Question: what biaxial strain in the (0001) plane gives MgZnO2 (P3m1) a density of 4.076 g/cm³, within 0.008 g/cm³? The runs below use PBE as implemented in Quantum ESPRESSO. The settings I can compute are limited to -1.5, 0, +1.5 and +3 %.

My first run is at 0 %. It gives 4.125 g/cm³. The value so far is too high. Since stretching a crystal usually lowers its density, I moved to +1.5 %, which gives 4.071 g/cm³. That is within the tolerance, so the search ends here. I estimate by interpolation that exactly 4.076 g/cm³ corresponds to about +1.36 %.